I looked for the biaxial strain in the (0001) plane that gives InAlN2 (R-3m) a mean nearest-neighbour distance of 2.1519 Å, allowing 0.0009 Å either way. The calculations use PBEsol in VASP. The available runs cover -0.5, 0, +0.5 and +1 % and nothing in between.

The run at 0 % comes out at 2.1394 Å. With the value too low, I used what is known from physics: stretching a crystal usually moves its atoms apart. That pointed me to +0.5 %, and the run gave 2.1457 Å. From a straight line through the last two runs I expect the target near +0.99 %, so I go to +1 %, the closest available. The result is 2.1520 Å. This result meets the target within the tolerance, and three runs were enough.